Finding the shear strain between [110] and [001] at which CaO (rock salt) reaches a target minimum direct gap

The minimum direct gap of CaO (rock salt) depends on the shear strain between [110] and [001]. Using MS2 in VASP, we search for the setting that brings it to 4.33 eV, within 0.01 eV. Only the settings 0, +1.5, +3 and +4.5 % can be used in the calculations.

The first run, at 0 %, gives 4.42 eV. An initial value above the target, obtained at the limit of the range, left settings on only one side to try. Next was +1.5 %: 4.39 eV. According to a straight line through the last two points, the target lies at roughly +4.5 %. At +4.5 %, the nearest available setting, the value is 4.33 eV. With this value the target of 4.33 eV is met within the tolerance, and the search is finished.